Locating a required effective electron mass among crystals of space group P2_1/m

Which of these 11 crystals of space group P2_1/m reaches an effective electron mass of 0.21 mₑ, within 0.04 mₑ? Candidates are calculated singly with PBEsol in VASP 6.6.1.

Below, minimum direct gap for each candidate, taken from earlier calculations.

```
candidate	minimum direct gap (eV)
SiGeSnN4	1.8
CaTeO3	2.8
Sc3GaN4	0.5
LuScO3	4.1
Hf2GeN4	1.6
LaHO2	4.1
Ge2SnN4	1.2
YInN2	0.8
K2SiSnCO7	3.3
LaCN2Cl	3.6
Na2SiSnCO7	3.2
```

Guide: in earlier results for crystals of space group P2_1/m, the effective electron mass is mostly larger where the minimum direct gap is larger. First, Hf2GeN4. Its effective electron mass comes out as 0.44 mₑ. Since the value is too high, Ge2SnN4 follows, its minimum direct gap being smaller at 1.2 eV. It yields 0.19 mₑ. The search ends here: this crystal is the one sought, after two runs.